Choosing the thickness of a film with (11-20) faces to tune the ionisation energy of Ga3AlAs4 (P3m1)

We searched for the thickness of a film with (11-20) faces that brings the ionisation energy of Ga3AlAs4 (P3m1) to 5.22 eV within 0.02 eV, using PBEsol in GPAW. The possible settings are 4, 6, 8 and 10 Å, and no others.

Starting at 8 Å, we obtain 5.30 eV. That is too high, and one run does not show which way to go, so a second run follows at 4 Å. It gives 5.60 eV. That moved away from the target. Going the other way, to 10 Å, gives 5.21 eV. That is within tolerance, so no further run is needed. The search took three runs.